Which of 11 crystals of four elements has a band gap of 2.435 eV, within 0.100 eV? The band gap is calculated with LDA in ABINIT 10.8.3, one candidate at a time. Structures come from a prior relaxation with HSE06.

The mean atomic mass is already known for every candidate:

```
candidate   structure  mean atomic mass (u)
Ba2ZrTiO6        P4mm                    51
Li6PIO5         F-43m                    22
Zr2HfTiO8        C222                    45
Ba2Al3GaO8         P3                    40
CuCSN             R3m                    30
Li6PClO5        F-43m                    14
NaLiTa2O6          R3                    49
Ba2HfTiO6        P4mm                    60
Ba2TiSnO6       Fm-3m                    54
Ba2Al3InO8         P3                    43
AlGa2Ag3S6       P31c                    57
```

Among crystals of four elements, earlier results link a higher mean atomic mass to a smaller band gap in most cases. The search uses this.

The first candidate is Zr2HfTiO8, with a band gap of 3.008 eV. The value exceeds the target, which points to a higher mean atomic mass. Ba2ZrTiO6, with 51 u, gives 2.356 eV. The search ends here. This crystal meets the target of 2.435 eV.